This page records a search for the share of In replaced by Al that brings the shear modulus of In4AsP3 (I2_12_12_1) to 43.21 GPa (tolerance 0.80 GPa), using PBE in the unnamed plane-wave code. The only settings available for runs are 0, 12.5, 62.5, 87.5 and 100 %.

Starting at 0 %, I get 29.63 GPa. The next run uses 12.5 % and gives 31.15 GPa. I chose it because the first run, made at the extreme setting, gave a result that was too low, so only settings on one side were left. Not far enough yet, so the next run is further along at 62.5 %, which gives 38.51 GPa.

The linear estimate from the last two points is about 94 %. I ran the closest available setting, 100 %, and got 45.08 GPa. Drawing a straight line through the last two results puts the target near 89 %. So next is 87.5 %, giving 42.88 GPa. This lies within the tolerance, which ends the search after five runs.